Our task is to find the share of Ga replaced by Al for which the density of Ga2Pt (antifluorite) comes to 10.3 g/cm³, allowing a deviation of 0.1 g/cm³. The calculations are done with PBEsol in CP2K 2026.2. Keep in mind that the search is limited to the settings 0, 12.5, 50, 75 and 100 %, because runs can only be carried out at these.

To start, we try 0 %, which gives 10.6 g/cm³. With the starting setting at one extreme and its result too high, the remaining options all lay in one direction. Following that direction, 50 % was run next and gave 9.3 g/cm³. Assuming the result changes linearly through the last two runs, the target lies at about 12 %. Using the nearest possible setting, 12.5 %, we obtain 10.3 g/cm³. That is close enough to the target of 10.3 g/cm³, and no further runs were needed. In total the search took three runs.